The aim is to find the biaxial strain in the (110) plane giving Cd3Hg2Se5 (I-4m2) a mean nearest-neighbour distance of 2.6000 Å, accurate to 0.0020 Å. Each run is a Stillinger-Weber calculation in LAMMPS 22 Jul 2025. Only the settings -3.6, -2.4, -1.2 and 0 % are available for runs.

At 0 %, the first value obtained is 2.6235 Å.
As stretching a crystal usually moves its atoms apart, and the result so far is too high, -2.4 % is tried next. It yields 2.6034 Å.
The last step went the right way but not far enough, so the next run is at -3.6 %, further on. It gives 2.5941 Å.
Between the neighbouring settings -3.6 % and -2.4 % the result crosses 2.6000 Å, but neither run is within the tolerance, so no available setting will do. The closest result is 2.6034 Å, from -2.4 %. A linear estimate places the target at about -2.8 %.

All of the runs above are collected in the following table, in the order in which they were made.

```
strain (%)  mean nearest-neighbour distance (Å)
0                                        2.6235
-2.4                                     2.6034
-3.6                                     2.5941
```